This search covers 10 crystals of the Cu3Au type. The target density is 14.730 g/cm³, within 0.400 g/cm³. Candidates are calculated one after the other with r2SCAN in the unnamed plane-wave code. The table gives the known mean atomic mass of each candidate.

```
candidate  mean atomic mass (u)
CoRu3                      90.5
InP3                       51.9
In3As                     104.8
Ta3Ga                     153.1
Pd3Os                     127.4
Rb3Ag                      91.1
Al3Ir                      68.3
TiAl3                      32.2
Zr3O                       72.4
Cr3Be                      41.3
```

Among crystals of the Cu3Au type, a higher mean atomic mass mostly goes with a higher density, according to earlier results. We use this to choose the next candidate. Start with InP3. The run gives 4.833 g/cm³. The result is too low. Next is a crystal with a higher mean atomic mass: Pd3Os, with 127.4 u. It gives 14.526 g/cm³. It meets the target of 14.730 g/cm³ within the tolerance. The search stops after two runs.